Among 12 crystals of space group R-3m, one with a maximum zone-centre phonon frequency without LO shift of 184.8 cm⁻¹, within 20.0 cm⁻¹, is wanted. Calculations with PET-MAD-S 1.6+D3(BJ) in UPET treat one candidate at a time. For each candidate, the mean nearest-neighbour distance is already known from previous calculations. The table below shows these values.

```
candidate   mean nearest-neighbour distance (Å)
Si3C3N8                                  1.6218
Sb2Te3                                   3.0246
La2SeCl2F2                               2.6917
Sb2S3                                    2.7027
BaHgCl2F2                                2.3954
CdPtBr6                                  2.5247
Li5Br2Cl3                                2.5863
LiLaBr4                                  2.9963
CoAgO2                                   2.0644
NaBiF4                                   2.3352
In2S3                                    2.5737
GaAlN2                                   2.0400
```

Among crystals of space group R-3m, a larger mean nearest-neighbour distance has in earlier results mostly gone together with a lower maximum zone-centre phonon frequency without LO shift. The search draws on this tendency.

Starting with Sb2S3, we obtain 293.0 cm⁻¹.

Too high a result points to a crystal with a larger mean nearest-neighbour distance. The choice is LiLaBr4, with 2.9963 Å. It yields 173.0 cm⁻¹.

With this result the target is met within the tolerance. This crystal is the answer, and the search took two runs.